# Selection by longitudinal speed of sound within a set of crystals with the half-Heusler structure

Which of the 17 crystals with the half-Heusler structure has a longitudinal speed of sound of 3.40 km/s, within 0.10 km/s? To answer this, candidates were calculated one after another with r2SCAN in the unnamed code. For reference, the previously calculated mean nearest-neighbour distance of each candidate is given in the table.

```
candidate  mean nearest-neighbour distance (Å)
YPdBi                                    2.896
YNiBi                                    2.793
HfPtSi                                   2.629
LaPtBi                                   3.004
ScAuSn                                   2.799
ScPdSb                                   2.746
YPtBi                                    2.903
CuAgSn                                   2.652
LiZnAs                                   2.557
VFeSb                                    2.491
CoPtSi                                   2.366
InCuAg                                   2.649
LiZnP                                    2.470
AlGaAu                                   2.611
ZrNiGe                                   2.536
TiPdSi                                   2.530
LuAuSn                                   2.859
```

For crystals with the half-Heusler structure, previous calculations indicate that those with a larger mean nearest-neighbour distance mostly have a lower longitudinal speed of sound, and the next candidate was chosen on this basis.

The search started with LiZnAs, yielding 5.10 km/s. The result lies above the target. The next candidate, LuAuSn, has a larger mean nearest-neighbour distance (2.859 Å) and gave 3.76 km/s. Fitting a straight line to the last two results suggests a mean nearest-neighbour distance of roughly 2.940 Å. YPtBi, at 2.903 Å, is the closest of the candidates left and gave 3.81 km/s. YPtBi did not follow the expected trend and moved the result away from the target. Since the mean nearest-neighbour distance evidently does not account for everything, further candidates were calculated. Since the value was too high, LaPtBi was calculated next, its mean nearest-neighbour distance of 3.004 Å being larger. The result was 3.48 km/s. As the value lies within the tolerance, this is the crystal sought, found after four runs.